We want to find the pressure at which InTe (rock salt) has a mean nearest-neighbour distance of 3.05 Å, give or take 0.01 Å. To find it, we run PBEsol in VASP 6.6.1. We can only run the calculation at a fixed set of settings, namely 0, 1.5, 3 and 6 GPa.

So first we try 0 GPa. That gives 3.08 Å. The current value is too high. It is known that pressure usually brings the atoms closer together. Following that, the next setting is 1.5 GPa, with a result of 3.05 Å. So the result falls within the tolerance, and the search is finished after two runs.